Determination of the strain along [110] under uniaxial stress that sets the volume per atom of In2CuAgPt4 (P4/mmm)

Question: at which strain along [110] under uniaxial stress does the volume per atom of In2CuAgPt4 (P4/mmm) reach 15.183 Å³, within 0.010 Å³? Calculations with LDA in VASP are used to answer it. The settings at which a run can be performed are -4.5, -3, -1.5 and 0 %, and no intermediate values are available.

A first calculation at -1.5 % gives 15.355 Å³. With the result too high, the search turns to the side indicated by physics: stretching a crystal usually gives it more volume. Accordingly, -4.5 % is run next and returns 15.185 Å³. This is within the tolerance of the target, and the search stops after two runs.